The band gap of crystals of space group I-4m2 that contain phosphorus: a search for a given value

Calculations with r2SCAN in the unnamed code are performed on one candidate at a time to find which of 13 crystals of space group I-4m2 that contain phosphorus has a band gap of 1.617 eV, within 0.070 eV.

The mean atomic mass is already known for each candidate and is listed in the following table.

```
candidate   mean atomic mass (u)
AlGaPN                      35.4
Al2In3P5                    55.3
Al3Ga2P5                    37.5
Y2CuPSe2                    71.7
Ga3As2P                     65.0
Al3As2P                     43.6
Al2InAs2P                   58.3
Ga2CuPSe2                   65.3
In5Sb2P3                    91.1
AlGa4P5                     46.1
GaIn2As2P                   80.0
AlIn4As3P2                  77.3
In3AsP2                     80.2
```

Earlier results indicate that, within crystals of space group I-4m2 that contain phosphorus, the band gap mostly falls as the mean atomic mass rises: those with a higher mean atomic mass have a smaller band gap. The search was directed on this basis.

The first crystal examined is In5Sb2P3, and its band gap is 0.195 eV.

The value is too low, and Al2In3P5, having a lower mean atomic mass of 55.3 u, is therefore examined. It gives 1.659 eV.

This crystal is therefore the one that was sought, and the search was concluded after two runs.